### Selecting from crystals that contain phosphorus by density

The question is which of 13 crystals that contain phosphorus has a density of 6.65 g/cm³, within 0.10 g/cm³. The density is calculated for one candidate at a time with AM05 in VASP. The following table gives the mean atomic mass of each candidate, which is already known.

\begin{tabular}{lr}
\hline
candidate & mean atomic mass (u) \\
\hline
Ga3BP2N2 (P-4m2) & 38.7 \\
La2Be3P4 (P-6m2) & 47.6 \\
CaPbP (P-6m2) & 92.8 \\
B4AsP2N (Amm2) & 24.3 \\
In3SbAsP (Imm2) & 95.4 \\
SrPbP (P-6m2) & 108.6 \\
Ga2CuPS2 (I-4m2) & 49.7 \\
B6P (R-3m) & 13.7 \\
LiLaCu2P2 (P-3m1) & 55.8 \\
Zn3P2 (Pn-3m) & 51.6 \\
NbP (I4\_1md) & 61.9 \\
LaNiPO (P4/nmm) & 61.1 \\
ZrRuP (P-62m) & 74.4 \\
\hline
\end{tabular}

In earlier results for crystals that contain phosphorus, the density is mostly higher where the mean atomic mass is higher. This is used to choose the next candidate.

1. First in line is LiLaCu2P2, whose density is 5.93 g/cm³.
2. The value lies below the target, so the search turns to a higher mean atomic mass and takes ZrRuP, at 74.4 u. This gives 8.33 g/cm³.
3. Linear estimation from the last two results suggests a mean atomic mass of about 61.4 u. With 61.1 u, LaNiPO is the nearest candidate left. It yields 6.33 g/cm³.
4. A straight line through the last two results puts the target at a mean atomic mass of about 63.2 u. Of those left, NbP comes nearest (61.9 u), and it gives 6.66 g/cm³.

This crystal is the one the search was looking for, found after four runs.